A target minimum direct gap among films with (100) faces

Task: among 13 films with (100) faces, find one whose minimum direct gap is 2.9 eV, within 0.1 eV. The minimum direct gap comes from r2SCAN calculations in VASP 6.6.1, done one at a time. The table below gives the mean nearest-neighbour distance of every candidate, taken from earlier calculations.

```
candidate        crystal structure    film  mean nearest-neighbour distance (Å)
MgZn3CdSe5(100)               Imm2   6.1 Å                                 2.46
LaTi2TaO8(100)               I-4m2  10.6 Å                                 1.87
CO2(100)                  P4_12_12   6.0 Å                                 1.28
GaAlN2(100)                 Pca2_1  13.6 Å                                 1.86
Al3Ga2Sb5(100)                Imm2   4.4 Å                                 2.61
TlS(100)                    I4/mcm   7.7 Å                                 2.72
In5Sb2As3(100)               I-4m2   6.7 Å                                 2.70
ScTaO4(100)                  I-4m2   3.9 Å                                 1.94
Zn5SeS4(100)                  Imm2   7.7 Å                                 2.29
GaInS3(100)                   C2/m   8.0 Å                                 2.36
InAlN2(100)                 Pna2_1   8.6 Å                                 1.89
GaB2N3(100)                   Imm2   6.8 Å                                 1.58
CsAuBr3(100)                I4/mmm   7.6 Å                                 2.72
```

The search relies on a trend seen in earlier results for films with (100) faces. Those with a larger mean nearest-neighbour distance mostly have a smaller minimum direct gap. The first candidate is LaTi2TaO8(100). Its minimum direct gap comes out as 3.2 eV. Too high. The search moves to a larger mean nearest-neighbour distance and takes ScTaO4(100) (1.94 Å). Its result is 5.1 eV. The result for ScTaO4(100) moved away from the target, against the rule of thumb. So the mean nearest-neighbour distance is not all that counts. The search goes on. Since the value is too high, In5Sb2As3(100) is chosen next for its larger mean nearest-neighbour distance, 2.70 Å. It gives 0.8 eV. By a linear estimate from the last two results, the target lies near a mean nearest-neighbour distance of 2.33 Å. The closest candidate left is GaInS3(100) (2.36 Å). It gives 2.2 eV. The last two results, on a straight line, point to a mean nearest-neighbour distance of about 2.19 Å. Among those left, Zn5SeS4(100) is closest with 2.29 Å. Its result is 2.9 eV. This crystal meets the target, which ends the search after five runs.